Using PBEsol in the unnamed plane-wave code, I search for the pressure that gives BiOF (P4/nmm) a density of 9.48 g/cm³, with a tolerance of 0.01 g/cm³. The available settings are -2, -1, 0 and 0.7 GPa. I cannot run the calculation at any other value.

Starting at 0 GPa, I get 9.42 g/cm³. At this point the result was too low. It is known that pressure raises the density, so the next run used 0.7 GPa and gave 9.48 g/cm³. This result is close enough to the target of 9.48 g/cm³, and I end the search after two runs.